Adjustment of strain along [010] under uniaxial stress to reach a set band gap for MgZnO2 (C2/m)

This search determined the strain along [010] under uniaxial stress at which the band gap of MgZnO2 (C2/m) equalled 1.891 eV within 0.008 eV, using rev-vdW-DF2 in CP2K 2026.2. The crystal structures had been relaxed beforehand with r2SCAN. Only the settings 0, +1, +2 and +3 % were open to calculation.

The first run, at 0 %, gave 1.947 eV.

The value from the first run was too high, and that run had already used a setting at the limit of the range. This left settings on one side only. The run with +1 % gave 1.895 eV.

This met the tolerance, and the search stopped after two runs.